Searching crystals of space group P6_3mc for a target minimum optical phonon frequency

The question is which of 13 crystals of space group P6_3mc has a minimum optical phonon frequency of 28.4 cm⁻¹. A tolerance of 4.0 cm⁻¹ is allowed. Each candidate is calculated one at a time with LDA in VASP. For every candidate, the mean atomic mass is already known. It is listed below.

| candidate | mean atomic mass (u) |
|---|---|
| SiGe | 50.4 |
| HgS | 116.3 |
| MoSeS | 69.0 |
| MgS | 28.2 |
| NaMgP | 26.1 |
| AlB2N3 | 15.1 |
| TiGeC2 | 36.1 |
| SiC | 20.0 |
| In3AsP2 | 80.2 |
| ZnS | 48.7 |
| NaCdP | 55.5 |
| MgZnSe2 | 61.9 |
| MoSiC2 | 37.0 |

We limit the rule to crystals of space group P6_3mc. For these, earlier results show that a higher mean atomic mass mostly means a lower minimum optical phonon frequency. The next candidate is chosen accordingly.

First candidate: SiGe, with a minimum optical phonon frequency of 61.2 cm⁻¹. Too high. The next candidate needs a higher mean atomic mass. We take MoSeS, at 69.0 u. The result is 32.5 cm⁻¹. A straight line through the last two results puts the target at a mean atomic mass of about 71.7 u. Among those left, In3AsP2 comes nearest, at 80.2 u. It gives 31.5 cm⁻¹. This crystal meets the target of 28.4 cm⁻¹. The search stops here.